### Adjusting pressure in Pt2Si (I4/mmm) until the elastic constant C11 matches the target

I am searching for the pressure that brings the elastic constant C11 of Pt2Si (I4/mmm) to 357.8 GPa, within 2.0 GPa. Each run is a PBEsol calculation in VASP. The settings open to me are 0, 2.5, 5 and 7.5 GPa, and nothing else.

First setting tried: 0 GPa. Result: 315.3 GPa.

My starting point was already at the end of the range, and the result there was too low. That leaves only one direction to go, so the next run was 5 GPa, which gave 344.3 GPa.

By a straight line through the last two results, the target lies at about 7.3 GPa. I ran the nearest setting, 7.5 GPa, and got 358.7 GPa.

Close enough to 357.8 GPa. Search done.